**How the volume per atom of Pd (fcc) depends on pressure**

At what pressure does the volume per atom of Pd (fcc) come to 14.098 Å³, to within 0.020 Å³? I looked for it with PBEsol, run in GPAW. Any run would have to use one of 0, 2.5, 5 and 7.5 GPa.

The first run, at 0 GPa, gives 14.569 Å³.

Right now the value is too high. Since pressure lowers the volume per atom, I moved to 2.5 GPa. The value there is 14.398 Å³.

Drawing a straight line through the last two points puts the target near 6.9 GPa. The nearest setting I can use is 7.5 GPa. It gives 14.092 Å³.

This one is within the tolerance. The search is finished.